We're searching for the share of Ni replaced by Pd that gives Ni4Ir4Si5Ge3 (Pm) a lattice parameter a of 6.0694 Å, plus or minus 0.0080 Å, by running r2SCAN in the unnamed plane-wave code at several settings. We can only run the calculation at a fixed set of settings, namely 0, 25, 50, 75 and 100 %.

We start at 100 % and get 6.1398 Å.

So the opening run was at the edge of the range, and it gave too high a value. There is no room to go further out, which means every remaining candidate is on one side. We take 50 % next and get 6.0708 Å. This result is within the tolerance, which ends the search.